# YScN2 (C2): finding the share of Y replaced by Al that gives a chosen volume per atom

For YScN2 (C2), the volume per atom depends on the share of Y replaced by Al. Runs with PET-OMat-S+D3(BJ) in UPET 0.3.1 are used to find where it equals 10.842 Å³, within 0.200 Å³. Runs are possible at 0, 33.3, 66.7 and 100 % and at no other setting.

At 0 %, the calculation yields 12.835 Å³. The opening run sat at one end of the range of settings. Its value is too high. This leaves only the settings on one side. The search continues with 66.7 %, which yields 10.968 Å³. This meets the target of 10.842 Å³ within the tolerance. The search stops after two runs.